Which of 10 crystals of three elements reaches a density of 5.47 g/cm³? A deviation of up to 0.20 g/cm³ is accepted. The candidates are calculated one after the other, using vdW-DF-cx in SIESTA. For each candidate, the mean atomic mass is already known. It is given below.

| candidate | structure | mean atomic mass (u) |
|---|---|---|
| LiTaS3 | R3c | 57 |
| LiAlF4 | P-43m | 18 |
| BiBrO | P4/nmm | 102 |
| NbSeS | P-3m1 | 68 |
| ZnGeN2 | P2_1/c | 42 |
| Cs3BrCl2 | Immm | 92 |
| GePbO2 | P4mm | 78 |
| La2TeI2 | R-3m | 132 |
| HgPbS2 | R3m | 118 |
| Hg2Pb3Se5 | C2/m | 142 |

Among crystals of three elements, a higher mean atomic mass mostly goes with a higher density. Earlier results show this. The search uses it as a guide.

The search starts with LiAlF4. The calculated density is 2.48 g/cm³. Since the value is too low, GePbO2 follows. Its mean atomic mass of 78 u is higher. The calculation gives 7.94 g/cm³. By a straight line through the last two points, the target needs a mean atomic mass of about 51 u. Of the remaining crystals, LiTaS3 is closest with 57 u. It yields 5.05 g/cm³. A linear estimate from the last two results gives a mean atomic mass of about 60 u. The closest remaining candidate is NbSeS, with 68 u. Its result is 5.58 g/cm³. The condition is fulfilled by this crystal. No further candidates are examined.